The question is which share of Te replaced by Se brings the mean nearest-neighbour distance of Bi5SbTe9 (single layer) to 2.9073 Å, within 0.0030 Å. Calculations with r2SCAN in the unnamed plane-wave code answer it. Runs are possible only at 0, 11.1, 66.7, 77.8 and 100 %.

First setting: 100 %. Result: 2.8712 Å. The first setting lay at the edge of the range. The resulting value was too low. The search could only continue in one direction. It continued with 77.8 %. The value there is 2.8981 Å.

The linear estimate from the last two runs is about 70 %. The closest setting on offer is 66.7 %. The result is 2.9066 Å. This is close enough to 2.9073 Å. The search is complete.

Below is the full list of runs, from first to last.

| share replaced (%) | mean nearest-neighbour distance (Å) |
|---|---|
| 100 | 2.8712 |
| 77.8 | 2.8981 |
| 66.7 | 2.9066 |